# Worked example: choosing from crystals that contain niobium by bulk modulus

The task is to find, among 14 crystals that contain niobium, a crystal whose bulk modulus is 186 GPa within 5 GPa. Each candidate is calculated in turn with PET-MAD-S 1.6, using UPET.

We begin with the volume per atom of each candidate, known from previous calculations and set out below.

```
candidate   structure  volume per atom (Å³)
NbSiC2         P6_3mc                12.251
TaNbAs2            Pc                17.471
Nb2WGe6          C222                15.733
TaNbTl6Se8      P-43m                31.657
TiNbN2          P-3m1                10.088
ZrHfNbN3         Imm2                11.559
Zr2NbMo2C5     I4/mmm                11.547
TiNbAl5Cu      P4/mmm                15.331
NbVC            I-4m2                12.816
TaNb4C5          Amm2                11.649
Nb3Mo           Fm-3m                17.467
TiNbRu2O8        P2/m                10.817
HfNb3N4          Pmm2                10.871
TiNbAl6          Cmmm                15.668
```

We are guided by earlier results for crystals that contain niobium: within this group, a larger volume per atom mostly goes with a lower bulk modulus. Starting with Nb3Mo, the calculation gives 126 GPa. That is too low, so we turn to a crystal with a smaller volume per atom: NbVC, whose volume per atom is 12.816 Å³. It gives 185 GPa. This crystal is therefore the one we wanted, found after two runs.